## The density of Hf4N3 (I4/mmm) as a function of biaxial strain in the (001) plane, with a search for a target value

Here I determine, with PBEsol calculations in the unnamed plane-wave code, the biaxial strain in the (001) plane at which Hf4N3 (I4/mmm) has a density of 13.79 g/cm³ within 0.02 g/cm³. Only the settings -1, -0.5, 0, +0.5 and +1 % can be calculated here.

My first run is at +0.5 % and yields 13.69 g/cm³. The last result was too low. Since stretching a crystal usually lowers its density, the target lies toward 0 %, and that run gave 13.78 g/cm³. This is within the tolerance, so I stopped after two runs.